The aim is to find the pressure at which WMoP2Br2 (P-6m2) has a density of 7.75 g/cm³, within 0.01 g/cm³. Method: vdW-DF-cx in SIESTA. Calculations can be done at 0, 0.5, 1 and 2 GPa and at no other setting.

First run: 0 GPa, result 7.56 g/cm³. 0.5 GPa comes next, because pressure raises the density and the value so far is too low. It gives 7.61 g/cm³.

By a straight line through the last two points, the target lies at about 1.90 GPa. 2 GPa is the nearest setting and gives 7.75 g/cm³. 2 GPa gives 7.75 g/cm³. That meets the target, after three runs.